### Picking a crystal with a given electron affinity from films with (11-20) faces

This search goes through 16 films with (11-20) faces to find one with an electron affinity of 1.521 eV, within 0.100 eV. The electron affinity is calculated for one candidate at a time, using PBEsol in GPAW 26.7.0. The crystal structures had been relaxed with PBE before these calculations. The table below lists the band gap for each candidate, as found in earlier calculations.

```
candidate        crystal structure                    film  band gap (eV)
Cd3SeS2(11-20)                P3m1                   6.4 Å            1.7
MgZnTe2(11-20)                P3m1                  13.4 Å            1.8
InAuSb2(11-20)                 R3m                   6.8 Å            0.2
GaAuTe2(11-20)                 R3m                   6.8 Å            0.2
Al4SiC2(11-20)                   –  7 Å, Si at the surface            0.3
LiYNCl(11-20)                  R3m                   3.5 Å            2.1
ZnCdO2(11-20)                 P3m1                   5.2 Å            1.1
NaYF4(11-20)                  R-3m                   7.9 Å            6.1
GaAlN2(11-20)                 P3m1                   4.8 Å            1.5
Al2GaSb3(11-20)               P3m1                   8.8 Å            0.8
ZnCdTeSe(11-20)               P3m1                   8.7 Å            1.5
Zn3Se2S(11-20)                P3m1                   8.0 Å            2.0
CaBe2CS(11-20)                P3m1                   6.9 Å            2.0
MgZnO2(11-20)                 P3m1                   9.9 Å            1.9
GeSn2C(11-20)                  R3m                   6.0 Å            0.2
GeTe(11-20)                    R3m                   4.2 Å            0.6
```

Earlier results for films with (11-20) faces show that those with a larger band gap mostly have a smaller electron affinity. We use that to pick the next candidate. We start with LiYNCl(11-20), which gives 1.627 eV. To bring the value down, we choose a crystal with a larger band gap, namely NaYF4(11-20) (6.1 eV). The result is 1.558 eV. This crystal meets the target of 1.521 eV within the tolerance, and the search ends.